### Progress on finding the pressure that gives YbWSnO6 (P4mm) the wanted mean nearest-neighbour distance

For YbWSnO6 (P4mm) we set out to find the pressure at which its mean nearest-neighbour distance reaches 1.9954 Å, within 0.0010 Å, by calculation with SevenNet-0 in SevenNet 0.13.0. The set of settings we were able to run comprises 0, 3, 6 and 9 GPa and nothing else.

The first run, at 0 GPa, gave 2.0057 Å.

The value obtained so far was too high, and since pressure usually brings the atoms closer together, the search moved to 3 GPa, which gave 1.9961 Å.

Since this is within the tolerance, the search was complete.